Finding a chosen ionisation energy among films with (010) faces

Which of 9 films with (010) faces has an ionisation energy of 5.11 eV, within 0.10 eV? The ionisation energy is calculated for one candidate at a time. The calculations use r2SCAN in the unnamed plane-wave code.

Each candidate's mean nearest-neighbour distance comes from an earlier calculation. The table gathers these values.

\begin{tabular}{lrrr}
\hline
candidate & crystal structure & film & mean nearest-neighbour distance (Å) \\
\hline
YSc3Ga2In3N9(010) & – & 7 Å, Ga at the surface & 2.181 \\
NbGaO4(010) & Cmmm & 6.7 Å & 1.922 \\
Na2LiRh3O6(010) & C2/m & 14.1 Å & 2.079 \\
Al2GaIn3N6(010) & Cm & 10.0 Å & 1.923 \\
In5AsP3N(010) & Imm2 & 8.2 Å & 2.423 \\
MgZn3O4(010) & Cm & 4.9 Å & 1.895 \\
NbVO5(010) & Cm & 3.7 Å & 1.736 \\
Mg6Se5S(010) & C2/m & 5.7 Å & 2.624 \\
MgGeP2(010) & Pna2\_1 & 12.2 Å & 2.343 \\
\hline
\end{tabular}

Earlier results cover films with (010) faces. In them, the ionisation energy is mostly lower where the mean nearest-neighbour distance is larger. This helps decide which candidate to try. Start with NbVO5(010). The calculation gives 7.15 eV. That is too high. So the next crystal should have a larger mean nearest-neighbour distance. The choice is MgGeP2(010), with a mean nearest-neighbour distance of 2.343 Å. It gives 5.69 eV. A straight line through the last two results puts the target at a mean nearest-neighbour distance of about 2.584 Å. Among the crystals left, Mg6Se5S(010) comes nearest, at 2.624 Å. It gives 4.77 eV. Use a straight line through the two latest results. It suggests a mean nearest-neighbour distance of about 2.520 Å. The nearest candidate left is In5AsP3N(010), at 2.423 Å. It gives 5.10 eV. The value lies within the tolerance. The crystal we wanted has been found.